**Finding the pressure that gives GeS (rock salt) a chosen volume per atom**

This example asks at which pressure the volume per atom of GeS (rock salt) equals 18.3 Å³, to within 0.1 Å³. We answer it by calculations in VASP 6.6.1 with r2SCAN. Calculations are available only at the following settings: 0, 2.5, 5 and 7.5 GPa.

A first run at 0 GPa yields 19.6 Å³. The value so far is too high. Since pressure lowers the volume per atom, the next setting should lie on the side this indicates, so we try 5 GPa. It gives 18.3 Å³. With this, the target of 18.3 Å³ is met within the tolerance, and the search is complete.